Dependence of the density of NaInO (P4/mmm) on biaxial strain in the (001) plane

For NaInO (P4/mmm), the biaxial strain in the (001) plane is sought at which the density equals 5.01 g/cm³, with a tolerance of 0.01 g/cm³. The values are obtained from calculations with PET-OMAD-S in UPET. The set of permitted settings comprises -1, 0, +1 and +2 % and nothing beyond these.

The search begins at -1 %, where the result is 5.19 g/cm³. It is known that stretching a crystal usually lowers its density. As the value at this stage is too high, the search proceeds to 0 %, which gives 5.09 g/cm³.

The last two runs, joined by a straight line, indicate the target at roughly +0.8 %. The closest setting that can be used is +1 %, where the result is 5.01 g/cm³. With this result the target of 5.01 g/cm³ is met within the tolerance, and the search is complete.